The task is to find the share of S replaced by Se that gives Cu2HgSiS4 (I-42m) a volume per atom of 21.8 Å³. The result may differ from the target by 0.2 Å³. Each run uses PET-MAD-S 1.6 in UPET 0.3.1. The only settings that can be computed are 0, 25, 50, 75 and 100 %.

The search starts at 50 %. The result is 20.9 Å³. The value so far is too low. The direction of change is not yet known. A run at 25 % is made to find it. It gives 20.0 Å³. A linear estimate from the last two runs puts the target near 75 %. The closest setting that can be used is 75 %. The run there gives 21.7 Å³. The result falls inside the tolerance. The search is complete.